This search covers 10 crystals of three elements. It seeks a bulk modulus of 48.9 GPa (tolerance 4.0 GPa) and calculates it with RPBE+D3 in VASP 6.6.1 for one candidate at a time. For each candidate, the mean nearest-neighbour distance from earlier calculations is as follows.

| candidate | mean nearest-neighbour distance (Å) |
|---|---|
| InB3P4 (P-43m) | 2.101 |
| BaSnO3 (cubic perovskite) | 2.274 |
| BiClO (P4/nmm) | 2.604 |
| BiIO (P4/nmm) | 2.727 |
| InB3N4 (P-43m) | 1.716 |
| Al2SbAs (P-4m2) | 2.546 |
| InB3Sb4 (P-43m) | 2.413 |
| InB3As4 (P-43m) | 2.217 |
| BiBrO (P4/nmm) | 2.651 |
| SrSnO3 (cubic perovskite) | 2.235 |

Earlier results for crystals of three elements show that those with a larger mean nearest-neighbour distance mostly have a lower bulk modulus. This guides the choice here.

1. The search starts with BiIO, which gives 31.0 GPa.
2. The result falls short, so the search moves to a smaller mean nearest-neighbour distance: BiBrO (2.651 Å) yields 38.2 GPa.
3. On a straight line through the last two points, the target lies near a mean nearest-neighbour distance of 2.538 Å. Al2SbAs (2.546 Å) is nearest and yields 60.4 GPa.
4. Joining the last two results by a straight line points to a mean nearest-neighbour distance of about 2.600 Å. Among the rest, BiClO, at 2.604 Å, is closest. Its result is 48.3 GPa.

This is the crystal that was sought, and the search ends.